Calculations with CHGNet 0.3.0 in the chgnet package are used to find at which pressure the density of GaSn3 (Fm-3m) comes to 7.3 g/cm³, within 0.1 g/cm³. Only the settings 0, 1.5, 3 and 6 GPa can be used.

The first run, at 6 GPa, gives 7.7 g/cm³.

The last result is too high, and pressure raises the density. The next setting is 3 GPa. It yields 7.3 g/cm³.

This value is within the tolerance of the target. The search took two runs in total.